### Adjusting biaxial strain in its plane to bring Hf3Se2S4 (single layer) to a target band gap

I search for the biaxial strain in its plane that gives Hf3Se2S4 (single layer) a band gap of 0.73 eV (tolerance 0.02 eV), calculating with WC in SIESTA. I did not relax the structures with the method used for these numbers. They were relaxed with r2SCAN first. My calculations are restricted to -1.5, -0.75, 0, +0.75 and +1.5 %, so the answer has to come from those runs.

First run at 0 %: 0.93 eV. The value is above the target, but one point is not enough to know which way to go. At +1.5 % I get 1.10 eV.

The linear estimate from the last two runs is about -1.76 %. Nearest setting available: -1.5 %. Result: 0.73 eV. That is inside the tolerance, and I need no further runs.